The task is to find which of 15 crystals of three elements reaches a minimum direct gap of 7.24 eV ±0.30 eV. Candidates are run one by one with HISS in the unnamed plane-wave code. Here are the candidates with their volume per atom, taken from earlier calculations:

| candidate | volume per atom (Å³) |
|---|---|
| Sr2SiO4 (I4/mmm) | 11.8 |
| MgHg4Te5 (I-4m2) | 34.4 |
| SiPb2O4 (I4/mmm) | 13.0 |
| SnPb3Se4 (C2/m) | 28.6 |
| AlIn3N4 (P-43m) | 13.7 |
| Sn2Pb3S5 (R-3m) | 25.6 |
| CsBaBr3 (Pnma) | 41.8 |
| HfGeO4 (I4_1/a) | 10.2 |
| IrGeP (Pmn2_1) | 15.5 |
| MgSiO3 (Cmcm) | 8.0 |
| ZnCd3S4 (P3m1) | 23.7 |
| ZnPbP2 (I-42d) | 23.5 |
| Zn2SeO (P-4m2) | 16.3 |
| B2AsN (P-4m2) | 9.3 |
| MgGeSb2 (I-42d) | 30.9 |

The choice uses a trend from earlier results for crystals of three elements: where the volume per atom is larger, the minimum direct gap is mostly smaller. MgHg4Te5 goes first and gives a minimum direct gap of 0.78 eV. As the value fell short of the target, HfGeO4, whose volume per atom is smaller at 10.2 Å³, was calculated next and gave 7.54 eV. This crystal fits, so the search stops.